The aim is to find the biaxial strain in the (010) plane at which ZrMo2O8 (C2/c) has a density of 4.515 g/cm³, within 0.008 g/cm³. The runs use PBE in GPAW. The possible settings are -3, -1.5, 0, +1.5 and +3 %. Values between them were not calculated.

The first run, at -1.5 %, gives 4.660 g/cm³. The result so far was too high. Since stretching a crystal usually lowers its density, the next run used +1.5 %. It gave 4.574 g/cm³.

A linear estimate from the last two runs puts the target near +3.6 %. The closest setting is +3 %, which gives 4.516 g/cm³. The result lies within the tolerance. No further runs were needed.

All runs are given in the following table. They appear in the order in which they were made.

| strain (%) | density (g/cm³) |
|---|---|
| -1.5 | 4.660 |
| 1.5 | 4.574 |
| 3 | 4.516 |